Here the question is which of 11 crystals that contain tantalum reaches a formation energy of -0.21 eV/atom, give or take 0.03 eV/atom. The formation energy is computed for one candidate at a time, with PBEsol in the unnamed code. The volume per atom of each candidate is known from earlier calculations and is listed in the table below.

| candidate | structure | volume per atom (Å³) |
|---|---|---|
| Ta3Mo2 | I4/mmm | 16.571 |
| Ta2NbGe3 | P-3m1 | 17.561 |
| Ta2NbCo2Cu | I4/mmm | 13.948 |
| TaAgO3 | R-3c | 11.952 |
| TiTaSi3Ge | C2 | 14.434 |
| Ti2TaCo3 | Cm | 13.132 |
| TaNbW2 | F-43m | 16.458 |
| TaN | wurtzite | 12.773 |
| HfTaVC2 | R3m | 12.233 |
| TiTaNbRu3 | Pmm2 | 15.040 |
| TaNb2C3 | P-3m1 | 10.991 |

We can use a trend from earlier results for crystals that contain tantalum: those with a larger volume per atom mostly show a higher formation energy.

The first candidate is Ta2NbCo2Cu, and its formation energy comes out as -0.05 eV/atom.

The result is too high. Going to a smaller volume per atom leads us to TaN (volume per atom 12.773 Å³), with a result of -0.88 eV/atom.

From a straight line through the two most recent results, the target corresponds to a volume per atom of about 13.721 Å³. The closest remaining crystal is Ti2TaCo3 (13.132 Å³), with a result of -0.19 eV/atom.

This crystal meets the target within the tolerance, and no further candidates need to be checked.